Using PBEsol in Quantum ESPRESSO 7.5, we look for the share of S replaced by Se that gives ScS (rock salt) a maximum zone-centre vibration frequency of 338.05 cm⁻¹, within 5.00 cm⁻¹. We are restricted to the settings 0, 25, 50, 75 and 100 %, since these are the only ones for which calculations can be run.

A first calculation at 100 % yields 248.05 cm⁻¹. A value that is too low at the very edge of the range leaves only one side to search. Of the settings on that side, 50 % comes next. It gives 288.56 cm⁻¹. The direction was right but the distance too small. The next run, at 0 %, gives 339.46 cm⁻¹. This is close enough to the target, and no further run is needed.